The question is which of the 10 crystals that contain titanium reaches a formation energy of -0.4600 eV/atom within 0.1000 eV/atom. Each candidate gets its own calculation with r2SCAN in the unnamed plane-wave code. The candidates and their volumes per atom from earlier calculations are listed in the table.

| candidate | structure | volume per atom (Å³) |
|---|---|---|
| TiNbPd14 | Cmmm | 15.0 |
| ScHfTiCuO6 | R3 | 11.4 |
| ZrHfTi2N2 | Amm2 | 14.0 |
| TiPbN2 | P-6m2 | 15.1 |
| Ti2Sn3O10 | Cmm2 | 11.4 |
| Ti2Si3Sn2C3 | R3m | 15.5 |
| Ti2SnPb3O9 | Pmm2 | 13.1 |
| Ti3Al2Mo | P-3m1 | 15.9 |
| TiNbN2 | Pmm2 | 10.3 |
| TiTaVC3 | Imm2 | 10.1 |

The candidates are crystals that contain titanium. In earlier results for such crystals, a larger volume per atom mostly went with a higher formation energy. This rule guides the search.

Ti2SnPb3O9 goes first and gives -2.2166 eV/atom.

The result lies below the target. Next is Ti3Al2Mo, with a larger volume per atom of 15.9 Å³. It gives -0.4283 eV/atom.

This crystal is the one sought. No further candidates need checking.